For In3Sb2P (Imm2) I wanted the strain along [100] under uniaxial stress at which the uniaxial stress reaches -0.97 GPa, within 0.10 GPa. I searched for it with PBEsol calculations in VASP. The available settings are -1.5, -0.75, +0.75 and +1.5 %. No runs are possible between or beyond these values.

I began with a run at +1.5 % and got 0.93 GPa. The current value is too high. More stretching needs more tensile stress, so I chose +0.75 % as the next setting. It gave 0.47 GPa. A straight line through the last two runs reaches the target at about -1.60 %. The nearest setting available is -1.5 %, and it gave -0.99 GPa. Since this lies within the tolerance, no further runs were needed. The search took three runs in total.